## Selection of a crystal with a given ionisation energy from films with (10-10) faces

Using PySCF and PBE, the ionisation energy is calculated for candidates from a set of 9 films with (10-10) faces, one at a time, until a value within 0.050 eV of 5.471 eV is found. Structural relaxation was performed separately, with PBEsol.

The candidates and their band gap, as obtained in earlier calculations:

| candidate | crystal structure | film | band gap (eV) |
|---|---|---|---|
| AlN(10-10) | wurtzite | 10.8 Å | 2.8 |
| CdTe(10-10) | – | 12 Å, Te at the surface | 1.4 |
| Sn3Te2Se(10-10) | P-3m1 | 7.6 Å | 0.4 |
| Zn3TeSe2(10-10) | – | 10 Å, Te at the surface | 1.2 |
| GaP(10-10) | wurtzite | 6.6 Å | 1.5 |
| BP(10-10) | wurtzite | 11.0 Å | 0.6 |
| GaSb(10-10) | – | 11 Å, Sb at the surface | 0.4 |
| ZnSe(10-10) | – | 10 Å, Se at the surface | 1.8 |
| K2HgAs(10-10) | P6_3/mmc | 9.0 Å | 0.2 |

The choice is guided by earlier results for films with (10-10) faces: in these, the ionisation energy is mostly higher where the band gap is larger. Run 1, Zn3TeSe2(10-10): 4.750 eV. The value is too low. ZnSe(10-10), with its larger band gap of 1.8 eV, is calculated next and yields 5.542 eV. Joining the last two results by a straight line gives a band gap of about 1.7 eV for the target. The closest candidate left is GaP(10-10), at 1.5 eV, which yields 5.414 eV. Outcome: no match. Expected range of band gap, derived from the results so far and the search rule: 1.5 eV to 1.8 eV. Untried candidates within this range: none. Closest computed value: 5.414 eV, for GaP(10-10). Runs performed: three runs.